Question: at what share of Si replaced by Ge does the lattice parameter c of ZrTi3Si8 (Amm2) reach 13.756 Å, within 0.006 Å? I answered this with PBEsol calculations in the unnamed plane-wave code. The setting can only take the values 0, 4.17, 6.25 and 12.5 %.

A first run at 0 % yields 13.683 Å.
Too low at the extreme setting means the remaining settings are all on one side. The next run uses 4.17 % and returns 13.736 Å.
Fitting a line through the last two results puts the target near 5.7 %. I ran the nearest setting, 6.25 %: 13.755 Å.
The target was 13.756 Å, and this result is within the tolerance, which ends the search.